Our target is a density of 9.7 g/cm³ for InNiCu (P3m1), within 0.1 g/cm³, and the setting to vary is the pressure. Each run is a PBEsol calculation in GPAW. Only certain settings are open to the calculations here, namely 0, 5, 10 and 15 GPa.

The first run, at 0 GPa, gives 9.4 g/cm³. Because pressure raises the density, a value that is too low points towards 10 GPa. Running that setting yields 10.0 g/cm³. A straight line through the last two runs reaches the target at about 5.0 GPa. The nearest available setting is 5 GPa, which gives 9.7 g/cm³. That is within the tolerance, so the search stops here.